The volume per atom of crystals that contain cadmium and the search for a target value

Among 9 crystals that contain cadmium, one with a volume per atom of 31.4 Å³ (tolerance 0.7 Å³) is sought. Each candidate is calculated in turn with MACE-MPA-0 in MACE.

The mean atomic mass, already known, is listed for each candidate:

| candidate | structure | mean atomic mass (u) |
|---|---|---|
| MgZn2CdSe4 | P3m1 | 73 |
| Li4Cd2SiGeO8 | Pm | 30 |
| Cd3Hg2Te3Se2 | R3m | 128 |
| Li2CdSi2Sn | R3m | 50 |
| In2CdGeP4 | I-42m | 67 |
| Cd2TeS | P-4m2 | 96 |
| MgZnCd2S4 | P3m1 | 55 |
| SrCaCd2O4 | P4/mmm | 52 |
| MnCdGeO4 | Imma | 43 |

For crystals that contain cadmium, earlier results link a higher mean atomic mass mostly to a larger volume per atom. The next candidate is picked accordingly. For MnCdGeO4, tried first, the volume per atom comes out at 12.7 Å³. The result is too low. Cd3Hg2Te3Se2, with the higher mean atomic mass of 128 u, follows and gives 34.4 Å³. To come down, the search turns to a lower mean atomic mass: Cd2TeS (mean atomic mass 96 u) yields 31.1 Å³. This crystal is therefore the answer, found after three runs.